### Progress on adjusting biaxial strain in the plane normal to [001] to bring the volume per atom of HfS2 (rutile) to a target value

We want to find the biaxial strain in the plane normal to [001] at which the volume per atom of HfS2 (rutile) comes to 22.63 Å³, to within 0.04 Å³, using PBEsol calculations in the unnamed code. We can run the calculation at -1, -0.94, 0 and +2.19 %, but not at settings between these values.

The first run, at 0 %, gives 22.09 Å³. Our current value was too low. Physics helps here: stretching a crystal usually gives it more volume. That fixes the side of the next setting, +2.19 %, and the run there gave 22.66 Å³. That result falls inside the tolerance, and the search ends after two runs. Interpolated between the calculated points, the value 22.63 Å³ is reached at roughly +2.0747 %.